Among 13 crystals of three elements, a crystal with a density of 9.459 g/cm³, within 0.400 g/cm³, is sought. Candidates are calculated one after another with PBE, using SIESTA 5.4.2.

The mean atomic mass is already known for each candidate and is listed in the following table.

\begin{tabular}{lr}
\hline
candidate & mean atomic mass (u) \\
\hline
Ta3Nb2C5 (C2/m) & 78.87 \\
Ga2Cd3O6 (R3m) & 52.06 \\
Ba2CuO3 (Immm) & 64.37 \\
CdNiPt2 (C2/m) & 140.32 \\
InAg6Si (P4/mmm) & 98.77 \\
NiPtMo (Imm2) & 116.57 \\
Ca3Ru2O7 (I4/mmm) & 36.20 \\
In3Co2Ni (P-3m1) & 86.84 \\
ZnIn2Ge (Cmcm) & 91.91 \\
AlGa3O6 (Cm) & 33.21 \\
CrReS4 (P2/m) & 61.07 \\
Mg2SeS (R-3m) & 39.91 \\
TiNiGe (P4/nmm) & 59.73 \\
\hline
\end{tabular}

For crystals of three elements, the density is mostly higher where the mean atomic mass is higher, according to earlier results. This relation informs the selection.

The search starts with TiNiGe, for which the calculation gives 6.920 g/cm³. The result lies below the target. Moving to a higher mean atomic mass, the next candidate is In3Co2Ni (86.84 u), which gives 9.217 g/cm³. This crystal is therefore the one sought, and the search ends here.